### Search among films that contain antimony for a wanted surface energy

Calculations with PBE in VASP 6.6.1 were run one candidate at a time to find which of 12 films that contain antimony had a surface energy of 0.27 J/m², within 0.02 J/m². Earlier calculations had given the mean nearest-neighbour distance for every candidate. The values were as follows.

\begin{tabular}{lrrr}
\hline
candidate & crystal structure & film & mean nearest-neighbour distance (Å) \\
\hline
AlGaSbP(11-20) & P3m1 & 4.1 Å & 2.40 \\
InAu2BiSb2(11-20) & R3m & 7.0 Å & 2.77 \\
AlGaBiSb(11-20) & R3m & 9.0 Å & 2.71 \\
In2SbAs(11-20) & R-3m & 8.3 Å & 2.81 \\
Na3Sb(0001) & P6\_3/mmc & 19.1 Å & 3.12 \\
Al2SbAs(100) & P-4m2 & 14.8 Å & 2.55 \\
GaIn3Sb4(010) & Cm & 9.2 Å & 2.78 \\
K2Pb2SbP(11-20) & P3m1 & 4.4 Å & 2.93 \\
LiPd2Sb(110) & Heusler & 6.8 Å & 2.65 \\
BaMg2Sb2(10-11) & P-3m1 & 7.4 Å & 2.91 \\
GaIn2Sb2As(010) & Imm2 & 13.5 Å & 2.67 \\
BSb(110) & zinc blende & 5.6 Å & 2.26 \\
\hline
\end{tabular}

We used a trend seen in earlier results for films that contain antimony: a larger mean nearest-neighbour distance mostly went with a lower surface energy.

1. The calculation for the first candidate, In2SbAs(11-20), gave 0.40 J/m².
2. The result was above the target, and we moved to a larger mean nearest-neighbour distance with K2Pb2SbP(11-20) (2.93 Å), which gave 0.26 J/m².

This crystal met the requirement, and no further candidates were checked.